### Matching a target formation energy within crystals that contain sulfur

This search covers 11 crystals that contain sulfur. The target formation energy is -0.6975 eV/atom, within 0.0600 eV/atom. Candidates are calculated one after the other with PBEsol in VASP. Each candidate's mean atomic mass is already available:

```
candidate         mean atomic mass (u)
Zn4CdSe2S3 (R3m)                    63
Mg3Zn3Se5S (Cm)                     58
Hg7Se2S5 (I-4m2)                   123
WSO6 (Cmmm)                         39
Zn3HgPbS5 (R3m)                     76
La2FeS2O2 (C2/m)                    61
PtTeS (Cm)                         118
Mg4Te2SeS (Pm)                      58
MgCdS2O8 (Amm2)                     27
MnZnS2 (Cm)                         46
Li2FeS3 (C2/m)                      28
```

Earlier results for crystals that contain sulfur show a trend. Those with a higher mean atomic mass mostly have a higher formation energy. This guides the choice of candidates.

First candidate: Mg4Te2SeS. Its formation energy comes out at -1.0314 eV/atom.

The result is too low. Next is a crystal with a higher mean atomic mass: Zn3HgPbS5, with 76 u. It gives -0.5278 eV/atom.

A straight line through the last two results puts the target at a mean atomic mass of about 70 u. Of the candidates left, Zn4CdSe2S3 comes nearest with 63 u, and it gives -0.6950 eV/atom.

The candidate Zn4CdSe2S3 gives -0.6950 eV/atom, which meets the target of -0.6975 eV/atom. The search used three runs.